The task: find the pressure at which Ga2InBN4 (Cm) has a lattice parameter b of 3.07 Å, give or take 0.01 Å. Calculations with PBEsol, run in VASP, will answer it. You cannot pick any value you like here. Runs are possible at 0, 5, 10 and 20 GPa, and at no other settings.

To begin, a run at 0 GPa yields 3.11 Å.

So far the value is too high. Since pressure usually shortens the lattice parameters, the next setting should lie on the side this points to, so we try 5 GPa. It gives 3.07 Å.

Here the result matches the target of 3.07 Å within the tolerance, and the search ends.